Which of 12 crystals that contain rubidium has an elastic constant C12 of 33 GPa, within 3 GPa? The elastic constant C12 is calculated with MACE-MPA-0 in MACE 0.3.16, one candidate at a time.

Volume per atom for each candidate, from earlier calculations:

```
candidate,volume per atom (Å³)
Rb2PtH6 (Fm-3m),16.977
Rb3Sr (Cu3Au type),81.292
RbAlGeO4 (P6_3),16.718
Rb2TaNbO6 (P4/mmm),13.655
RbScZnN2 (P-4m2),19.527
RbIO4 (F-43m),24.875
RbAuTe2 (P6_3/mmc),33.472
RbScNiN2 (P-4m2),18.919
Rb4SeS4 (P-43m),35.840
Rb3LiO2 (Pn-3m),23.971
Rb2TeBr6 (Fm-3m),38.400
RbFe2Bi2 (I4/mmm),25.582
```

For crystals that contain rubidium, a larger volume per atom has mostly gone with a lower elastic constant C12 in earlier results. This guides the choice here.

1. Began with RbIO4 and got 10 GPa.
2. The value is too low, so the next pick has a smaller volume per atom. RbAlGeO4, with 16.718 Å³, gives 31 GPa.

Match found: this is the crystal that was looked for. Search closed.